The task is to find, among 10 crystals of three elements, a crystal whose formation energy is −0.323 eV/atom to within 0.070 eV/atom. Candidates are computed one by one with PBE in VASP. From earlier calculations, the candidates have these values of mean nearest-neighbour distance:

| candidate | mean nearest-neighbour distance (Å) |
|---|---|
| Pt3Bi2Se2 (I2_13) | 2.571 |
| GdInPb (P6_3/mmc) | 3.221 |
| TaNbSi2 (P4/mmm) | 2.573 |
| SiCO4 (P2_1) | 1.459 |
| RbAlO2 (Pna2_1) | 2.067 |
| ZnAl2Se4 (spinel) | 2.515 |
| TiPdSi (F222) | 2.612 |
| Cu5AgSn6 (R-3) | 2.634 |
| CoAuSi4 (R-3m) | 2.357 |
| CrCoO3 (R32) | 1.938 |

In earlier results for crystals of three elements, candidates with a larger mean nearest-neighbour distance have mostly had a higher formation energy, which points the search in a useful direction.

We calculate ZnAl2Se4 first and obtain −0.802 eV/atom. The result lies below the target. We therefore move to Cu5AgSn6, with a larger mean nearest-neighbour distance of 2.634 Å, and obtain −0.002 eV/atom. From a straight line through the last two results, the target should lie at a mean nearest-neighbour distance of about 2.586 Å. Among the remaining crystals, TaNbSi2 is closest with 2.573 Å. Its result is −0.135 eV/atom. Too high. The next candidate, Pt3Bi2Se2, has a smaller mean nearest-neighbour distance (2.571 Å) and gives −0.310 eV/atom. This is the crystal we were looking for, and the search ends here.